This search fixes the pressure for which Al2B3P2N3 (Cm) reaches a minimum direct gap of 1.653 eV, give or take 0.010 eV. Calculations: r2SCAN, the unnamed code. The only settings we can calculate are 0, 5, 10, 15 and 20 GPa.

Starting point 0 GPa. Result: 1.865 eV. The first run sits at an end of the available settings and comes out too high. That leaves settings on one side only. Next is 10 GPa, which gives 1.757 eV. Drawing a straight line through the last two points puts the target near 19.6 GPa. At 20 GPa, the nearest option, we obtain 1.659 eV. The result falls within the tolerance, and the search ends.